At what pressure does Na2S (antifluorite) reach a mean nearest-neighbour distance of 2.70 Å, within 0.01 Å? To find out, I run calculations with PBE in CP2K. The setup allows runs at 0, 1.5, 3 and 6 GPa, with no settings in between or beyond these.

The first run, at 0 GPa, gives 2.85 Å. So far the result is too high. It is known that pressure usually brings the atoms closer together. That points to 3 GPa as the next setting, and it gives 2.76 Å. A straight line through the last two runs reaches the target at about 5.0 GPa. The nearest available setting is 6 GPa, which gives 2.70 Å. The target of 2.70 Å is now met within the tolerance, so the search ends after three runs.

The table below lists all runs described above, in the order in which they were made.

```
pressure (GPa)  mean nearest-neighbour distance (Å)
0                                              2.85
3                                              2.76
6                                              2.70
```